The biaxial strain in the (0001) plane is sought at which Al2Co2Cu3 (R3m) has a density of 7.256 g/cm³ within 0.010 g/cm³. Each run is a PBEsol calculation in VASP 6.6.1. Calculations are available only at -1, -0.5, 0, +0.5 and +1 %.

A first run at 0 % yields 7.174 g/cm³.

The current value is too low. It is known that stretching a crystal usually lowers its density, so the search moves to -1 % and obtains 7.277 g/cm³.

The results at -1 % and 0 % bracket the target. A run at -0.5 %, between them, gives 7.226 g/cm³.

Between the neighbouring settings -1 % and -0.5 %, the results pass the target 7.256 g/cm³ without either coming within the tolerance. Setting -1 % comes closest, with 7.277 g/cm³. By linear interpolation the target would be reached at about -0.79 %.